# Screening crystals that contain selenium for a chosen density

The search covers 10 crystals that contain selenium, looking for a density of 5.777 g/cm³ within 0.200 g/cm³, and each candidate is calculated individually with PET-OMat-S in UPET 0.3.1. Each candidate comes with a known mean atomic mass, listed here.

| candidate | mean atomic mass (u) |
|---|---|
| GaCu2BiSe4 (I-4) | 90 |
| Pb3Te2Se (P-6m2) | 159 |
| Pb2SeS (Pmmn) | 131 |
| Zn5Te4Se (Imm2) | 92 |
| Zn2InCuSe4 (I-42m) | 78 |
| Mg2Zn3SeS4 (R3m) | 45 |
| ZnIn3Se3S (Pm-3m) | 85 |
| Mg6Cd2Se3S5 (P3m1) | 48 |
| Mg3Zn5SeS7 (P3m1) | 44 |
| Hg3Te2Se (I-4m2) | 156 |

Among crystals that contain selenium, earlier results indicate that a higher mean atomic mass usually goes with a higher density. That trend is used to guide the search.

1. The search begins with Pb2SeS, for which the density is 7.641 g/cm³.
2. The result is too high, so a crystal whose mean atomic mass is lower comes next. That is ZnIn3Se3S (85 u), which gives 5.967 g/cm³.

This is the crystal we were looking for, so the search stops here.